This search asks which of 12 crystals that contain indium reaches a volume per atom of 11.407 Å³, within 0.800 Å³. We use PET-MAD-S 1.6 in UPET 0.3.1 and calculate one candidate at a time. To guide the search, we can use the mean atomic mass of each candidate, which is already known and given in the table.

| candidate | structure | mean atomic mass (u) |
|---|---|---|
| Al5In3As8 | P3m1 | 67 |
| MgInB2C2 | Pmm2 | 31 |
| GaIn4Sb3P2 | Imm2 | 96 |
| InAu | P4/nmm | 156 |
| In4SbAs3 | Amm2 | 101 |
| In2SbN | P4/mmm | 91 |
| AlIn3SbAs2P | Amm2 | 84 |
| AlIn2N3 | Immm | 50 |
| GaInBiSb | R3m | 129 |
| ScAlIn4N6 | P3m1 | 51 |
| GaIn2Sb2As | Cm | 103 |
| AlInTe3 | R-3 | 105 |

Our choice was guided by earlier results for crystals that contain indium, which show that those with a higher mean atomic mass mostly also have a larger volume per atom. The first candidate is AlIn3SbAs2P, and its volume per atom comes out as 27.878 Å³. The result is above the target. Following the rule of thumb, we turn to a lower mean atomic mass and try MgInB2C2 (31 u), which gives 11.590 Å³. The calculation for MgInB2C2 gives 11.590 Å³, which meets the target. We needed two runs in all.